Which of the 15 crystals that contain hafnium reaches a mean nearest-neighbour distance of 1.884 Å, within 0.040 Å? We answer this by calculating candidates one at a time with PBE in CP2K.

The mean atomic mass is already known for each candidate and is listed in the table below.

```
candidate            mean atomic mass (u)
SrHfAl2O6 (P4/mmm)                   41.6
Hf3Nb2N5 (R-3m)                      79.1
Hf3TiO8 (P-4m2)                      59.3
HfTiPb2O6 (P4mm)                     73.7
Zr3HfS8 (C222)                       59.1
HfRh3 (Cu3Au type)                  121.8
HfZn2SiO6 (R3)                       43.3
HfVO4 (P-4m2)                        48.9
HfTaC2 (R3m)                         95.9
Hf2ZnHgO6 (R-3)                      71.9
HfMoO5 (Pm)                          50.6
SrHfS3 (P3m1)                        72.5
HfTiNbN3 (P3m1)                      60.2
HfSnSe4 (R-3m)                      102.2
Hf12CoAgBi4 (P-62m)                 174.7
```

For crystals that contain hafnium, previous results suggest that the mean atomic mass and the mean nearest-neighbour distance tend to rise together: a higher mean atomic mass mostly means a larger mean nearest-neighbour distance. The search makes use of this.

The first candidate is HfTaC2, and its mean nearest-neighbour distance comes out as 2.079 Å.

The target lies lower, so we went to a crystal with a lower mean atomic mass: Hf3Nb2N5, at 79.1 u, which gives 2.231 Å.

This is a step away from the target. Hf3Nb2N5 does not follow the rule of thumb, so the mean atomic mass cannot be the whole story. Since the value is too high, we picked HfZn2SiO6, which has a lower mean atomic mass of 43.3 u. The result is 1.888 Å.

This crystal is the one we were looking for, so the search stops here.